# Screening of crystals of space group Cmmm that contain oxygen for a set minimum direct gap

The aim is to find, among 8 crystals of space group Cmmm that contain oxygen, one with a minimum direct gap of 2.02 eV, within 0.08 eV. Candidates are calculated one at a time with r2SCAN+rVV10 in VASP 6.6.1. Structures used here come from an earlier relaxation with PBEsol. The table lists the mean atomic mass of each candidate, which is already known.

```
candidate	mean atomic mass (u)
GeTeO4	44.0
W2MoO9	50.6
GeSn3O8	46.4
SiTeO4	36.6
ZrHfO4	55.6
ZrHf2TiO8	52.0
Ta2O5	63.1
SnTeO4	51.7
```

The choice is guided by earlier results for crystals of space group Cmmm that contain oxygen: those with a higher mean atomic mass mostly have a larger minimum direct gap.

Starting with GeSn3O8, the minimum direct gap comes out as 1.53 eV. W2MoO9 follows, as its mean atomic mass of 50.6 u is higher and the last result was too low. The result is 1.34 eV. The result for W2MoO9 moved away from the target, against the rule of thumb, so mean atomic mass is not all that counts. The search goes on. ZrHfO4 follows, as its mean atomic mass of 55.6 u is higher and the last result was too low. The result is 4.18 eV. Drawing a straight line through the last two results points to a mean atomic mass of about 51.8 u. SnTeO4, with 51.7 u, is nearest among those left and gives 2.06 eV. This matches the target of 2.02 eV within the tolerance, and after four runs the crystal sought has been found.